**Which of the crystals of space group Pm reaches the wanted Debye temperature**

This search goes through 10 crystals of space group Pm to find a Debye temperature of 341.5 K, within 10.0 K. One candidate is calculated at a time, using PBEsol in the unnamed plane-wave code.

The mean nearest-neighbour distance of each candidate is known from earlier calculations:

<table>
<tr><th>candidate</th><th>mean nearest-neighbour distance (Å)</th></tr>
<tr><td>Al2Cu2SO3</td><td>1.9458</td></tr>
<tr><td>AlGaSbP</td><td>2.4620</td></tr>
<tr><td>Sc4GaInN6</td><td>2.1966</td></tr>
<tr><td>Si2GeN4</td><td>1.7489</td></tr>
<tr><td>Si7Sn</td><td>2.3737</td></tr>
<tr><td>Si7Ge</td><td>2.3520</td></tr>
<tr><td>Si7Pb</td><td>2.3784</td></tr>
<tr><td>HfSi4GeN8</td><td>1.7613</td></tr>
<tr><td>Li2YSbTe3Se</td><td>2.8010</td></tr>
<tr><td>Sc3AlN4</td><td>2.0367</td></tr>
</table>

Earlier results for crystals of space group Pm show that those with a larger mean nearest-neighbour distance mostly have a lower Debye temperature. This guides the choice of the next candidate.

The first candidate is Si7Sn. Its Debye temperature comes out as 482.4 K. That is too high, so the next candidate has a larger mean nearest-neighbour distance: Li2YSbTe3Se, with 2.8010 Å. It gives 212.2 K. That is too low, so the next candidate has a smaller mean nearest-neighbour distance: AlGaSbP, with 2.4620 Å. It gives 340.0 K. That settles it: this is the crystal that was looked for.